Adjusting share of Si replaced by C to reach a chosen maximum zone-centre vibration frequency in Si (diamond)

Goal: a maximum zone-centre vibration frequency of 744.86 cm⁻¹ (tolerance 40.00 cm⁻¹) for Si (diamond), by adjusting the share of Si replaced by C. Method: PBEsol in VASP 6.6.1. My runs are restricted to a fixed set of settings, namely 0, 37.5, 62.5, 87.5 and 100 %.

At 62.5 %, the first result was 888.82 cm⁻¹. The value is above the target. To find the direction, I tried 0 %, which gave 508.45 cm⁻¹. The linear estimate from the two latest runs is 39 %. Taking the nearest setting, 37.5 %, I obtained 666.92 cm⁻¹. I found no setting that gives 744.86 cm⁻¹ within the tolerance. The settings 37.5 % and 62.5 % are adjacent, and their results lie on either side of the target without reaching it. Of the two, 37.5 % comes closest with 666.92 cm⁻¹. Interpolating linearly, the target would be reached at about 46 %.